This entry records a search among 10 crystals that contain boron for a minimum direct gap of 1.72 eV, within 0.10 eV. I run PBE+D3 in Quantum ESPRESSO 7.5 for one candidate at a time. The crystal structures were relaxed beforehand with PBE+D3(BJ), not with the method used here. I already have the mean atomic mass for all candidates, as follows.

| candidate | structure | mean atomic mass (u) |
|---|---|---|
| AlB3N4 | Imm2 | 14.4 |
| Al2BAsN4 | Cm | 24.5 |
| Al2GaBN4 | Cm | 23.8 |
| B2PN | Cmm2 | 16.7 |
| AlB3N4 | Pmm2 | 14.4 |
| AlB3P2N2 | Imm2 | 18.7 |
| GaB3P2N2 | Imm2 | 24.0 |
| B2AsN | Cmm2 | 27.6 |
| AlB5N6 | R32 | 13.8 |
| AlGa3B4P4N4 | P-6m2 | 28.7 |

I rely on a trend seen in earlier results for crystals that contain boron: those with a higher mean atomic mass mostly have a smaller minimum direct gap. The first run, on Al2GaBN4, gives 3.02 eV. The result is too high. Next is AlGa3B4P4N4, whose mean atomic mass is higher at 28.7 u, and it gives 0.46 eV. Going by a straight line through the last two results, the target lies near a mean atomic mass of 26.3 u. The closest remaining candidate is B2AsN, at 27.6 u, which gives 0.35 eV. The rule of thumb fails for B2AsN: the result moved away from the target. Clearly the mean atomic mass is not all that matters. I keep searching. To bring the value up I go to a lower mean atomic mass: GaB3P2N2 at 24.0 u gives 1.71 eV. The result is close enough to 1.72 eV, which makes this the crystal I was after.